**Finding the biaxial strain in the (100) plane that gives Ca3LaGe8 (P-4m2) a chosen volume per atom**

The question is at which biaxial strain in the (100) plane the volume per atom of Ca3LaGe8 (P-4m2) reaches 23.569 Å³, within 0.008 Å³. Calculations with r2SCAN in VASP answer it. Values can be obtained at -0.5, 0, +0.5 and +1 %, but not in between.

A first run is made at +0.5 %. The result is 23.712 Å³. The result so far is too high. Since stretching a crystal usually gives it more volume, the next setting is -0.5 %. It gives 23.570 Å³. This lies close enough to the target of 23.569 Å³. The search stops after two runs.